# Setting thickness of a film with (100) faces so that NiPtSi2 (Pmn2_1) has the wanted density of states near the Fermi level

This search concerns NiPtSi2 (Pmn2_1): which thickness of a film with (100) faces gives a density of states near the Fermi level of 0.419 states/eV per atom, within 0.020 states/eV per atom? Each run is a revPBE calculation in SIESTA. Structural relaxation was done beforehand, with PBEsol. Only the settings 3.5, 7, 10.5 and 14 Å are available, so the search is limited to these values.

At 14 Å, the first result is 0.350 states/eV per atom. The value from the first run, made at the extreme setting, is too low. With only one direction left, we take 10.5 Å next. The result is 0.354 states/eV per atom. This moved in the right direction, though not far enough. The next run is further on, at 7 Å, and gives 0.425 states/eV per atom. That is within the tolerance, and the search ends after three runs.